**Finding a crystal with a given density of states near the Fermi level among crystals of space group P4mm that contain oxygen**

I search 8 crystals of space group P4mm that contain oxygen for a density of states near the Fermi level of 0.706 states/eV per atom, within 0.010 states/eV per atom, calculating each candidate in turn with PBEsol in the unnamed plane-wave code. The mean atomic mass of all candidates is known beforehand. It is given in the following table.

```
candidate  mean atomic mass (u)
Mg2MnZnO4                 29.12
KLaTaFeO6                 51.08
YbWSnO6                   63.51
YbHfWO6                   70.15
VPbO3                     61.23
YbZrWO6                   60.46
VCdO3                     42.27
YbTiWO6                   55.64
```

The choice follows what earlier results show for crystals of space group P4mm that contain oxygen, namely that the density of states near the Fermi level tends to rise with the mean atomic mass. My first run is for KLaTaFeO6, and the result is 0.337 states/eV per atom. Since this falls short, the next candidate should have a higher mean atomic mass. I choose YbWSnO6, at 63.51 u, and get 0.701 states/eV per atom. This is the crystal I was looking for, so the search ends here.